An elastic constant C33 to order: choosing from crystals of space group P4/mmm

Which of 13 crystals of space group P4/mmm has an elastic constant C33 of 68.4 GPa, within 10.0 GPa? I calculated the elastic constant C33 with MACE-MPA-0 in MACE 0.3.16, one candidate at a time.

The table below lists the volume per atom for every candidate, taken from earlier calculations.

```
candidate   volume per atom (Å³)
ZrTaB2                     13.40
BaCaNb2O6                  13.71
Fe2CoNi8Pd                 11.53
Ba2NbSbO6                  15.54
KLaCr2O6                   11.89
CoRuMo2                    13.99
NaPbO2                     14.14
NaSrGa6                    21.57
BaZrAl2O6                  10.88
Ba3TaSn2O9                 14.81
Al2Pt9Ge                   15.21
Ba2Zr3PbO9                 15.25
BaHf2SnO6                  14.57
```

In earlier results for crystals of space group P4/mmm, a larger volume per atom is mostly paired with a lower elastic constant C33. I used that pattern to decide which candidate to try.

1. First up is BaCaNb2O6, with an elastic constant C33 of 321.5 GPa.
2. The result is above the target, so I picked NaSrGa6, whose volume per atom is larger at 21.57 Å³. It gives 51.1 GPa.
3. The result is below the target, so I picked Ba2Zr3PbO9, whose volume per atom is smaller at 15.25 Å³. It gives 286.6 GPa.
4. Since the value is too high, I chose Ba2NbSbO6, with a volume per atom of 15.54 Å³, which is larger. The result is 170.6 GPa.

So the trail goes cold. The rule behind my search, read together with the values already in hand, points to a volume per atom somewhere from 15.54 Å³ to 21.57 Å³. None of the untried crystals has one there. Of everything I computed, NaSrGa6 came nearest, with 51.1 GPa.